**BPO4 (I-4): density against pressure**

The pressure is sought at which BPO4 (I-4) has a density of 3.185 g/cm³, with a tolerance of 0.030 g/cm³. Calculations with PBEsol in SIESTA decide the question. Runs can be performed at 0, 4, 8 and 16 GPa, and at no other setting.

The search begins at 0 GPa, where the value obtained is 2.873 g/cm³. It is known that pressure raises the density. With the present value too low, the next run uses 4 GPa and gives 3.050 g/cm³. The linear estimate based on the last two runs is 7.1 GPa. At 8 GPa, the nearest setting available, the result is 3.202 g/cm³. The result lies within the tolerance, so the search ends here.